Finding the strain along [1-100] under uniaxial stress that gives BN (P6_3/mmc) the wanted volume per atom

For BN (P6_3/mmc), the volume per atom is to be brought to 9.10 Å³, within 0.01 Å³, by varying the strain along [1-100] under uniaxial stress. Calculations with rVV10 in Quantum ESPRESSO 7.5 supply the values. Only the settings -2.4, -1.6, -0.8 and 0 % can be computed.

At 0 %, the starting point, the result is 9.14 Å³. It is established that stretching a crystal usually gives it more volume. With the value so far too high, the search continues at -1.6 %. The result is 9.02 Å³.

The last two runs, joined by a straight line, meet the target near -0.53 %. Of the available settings, -0.8 % is closest. It gives 9.08 Å³. The results for -0.8 % and 0 %, two neighbouring settings, enclose the target of 9.10 Å³, yet neither is within the tolerance. No setting is found. The best available is -0.8 %, with 9.08 Å³. Linear interpolation between the two suggests about -0.53 %.